This section determines, by r2SCAN+D3(BJ) calculations in VASP 6.6.1, the strain along [100] under uniaxial stress for which the density of Pt2Sn2SeS7 (Cm) is 6.01 g/cm³, within 0.01 g/cm³. The admissible settings for a run are limited to -3, -1.5, 0, +1.5 and +3 %.

The first run, at 0 %, gives 5.94 g/cm³. At this stage the result was too low. It is known that stretching a crystal usually lowers its density. Accordingly, the search moved to -1.5 %, where the calculated value was 5.98 g/cm³. Drawing a straight line through the two latest results gives about -2.6 % for the target. The run is made at -3 %, the nearest available setting, and yields 6.01 g/cm³. This satisfies the tolerance. In total the search comprised three runs.